For PrAl2Au2 (P4/nmm), the biaxial strain in the (110) plane is sought at which the density equals 9.841 g/cm³ to within 0.009 g/cm³. The runs were made in VASP 6.6.1 with PBEsol. The runs are limited to -1.5, -0.75, 0, +0.75 and +1.5 %, and no other settings can be calculated.

A first run was made at 0 %, giving 9.866 g/cm³.

Because stretching a crystal usually lowers its density, a value that is too high indicates on which side the next setting should lie. The run is therefore made with +1.5 %. It gives 9.756 g/cm³.

The target lies between the results at 0 % and +1.5 %, so +0.75 % was tried next. It gave 9.822 g/cm³.

Neither 0 % nor +0.75 % gives a result within the tolerance, although the target of 9.841 g/cm³ lies between their results and no setting exists between them. The setting +0.75 % comes closest, with 9.822 g/cm³. A linear estimate puts the target at about +0.43 %.